Among 12 crystals that contain bromine, a crystal with a maximum zone-centre phonon frequency without LO shift of 318 cm⁻¹ within 20 cm⁻¹ is sought. The maximum zone-centre phonon frequency without LO shift is calculated for one candidate at a time, with PBE+D3(BJ) in VASP. For every candidate, the mean atomic mass is available in advance, as listed here.

| candidate | mean atomic mass (u) |
|---|---|
| Mg2BiBr (R3m) | 84 |
| WPBr (R3m) | 98 |
| Ti2BrN2F (Pmm2) | 37 |
| CaBr2 (CdI2 type) | 67 |
| InBrO (Pmmn) | 70 |
| MgCdI2Br2 (Pmm2) | 92 |
| AgAsBr4 (C2/m) | 84 |
| SnPbBr6 (R3) | 101 |
| Pb2I3Br (P3m1) | 146 |
| ScAgBr4 (P2/m) | 79 |
| MoPBr (P6_3mc) | 69 |
| Mg2IBr3 (P3m1) | 69 |

Among crystals that contain bromine, a higher mean atomic mass has mostly gone with a lower maximum zone-centre phonon frequency without LO shift in earlier results. The choice of candidate is guided by this.

Calculation of the first candidate, InBrO, yields 599 cm⁻¹. As the last value lies above the target, SnPbBr6, with a higher mean atomic mass of 101 u, follows. It yields 196 cm⁻¹. A linear estimate from the last two results places the target at a mean atomic mass near 92 u. The closest remaining candidate is MgCdI2Br2, at 92 u, which yields 312 cm⁻¹. This crystal is therefore the one sought, and the search ends after three runs.